At what biaxial strain in the (10-10) plane does the volume per atom of ZnS (wurtzite) reach 19.819 Å³, within 0.030 Å³? Calculations with revPBE+D3 in SIESTA answer this. The choice of setting is limited to -1, 0, +1 and +2 %.

We start at 0 % and get 19.665 Å³.
The result is too low, and stretching a crystal usually gives it more volume. So +2 % is the next setting. It yields 20.073 Å³.
A straight line through the last two results points to +0.8 %. The nearest setting we can use is +1 %. It gives 19.834 Å³.
This meets the target, 19.819 Å³, within the tolerance. The search took three runs.